For Ni8SiGe3 (Pmm2), the question was at which strain along [010] under uniaxial stress its uniaxial stress would equal −4.38 GPa, within 0.40 GPa. It was answered with r2SCAN calculations run in VASP 6.6.1. The settings open to the runs were limited to -1.5, -0.75, +0.75 and +1.5 %.

The search began at +0.75 %, which gave 1.93 GPa. The value so far was too high. Since more stretching needs more tensile stress, the next run used −1.5 %, which gave −4.38 GPa. That value was close enough to −4.38 GPa, and the search stopped there, having taken two runs.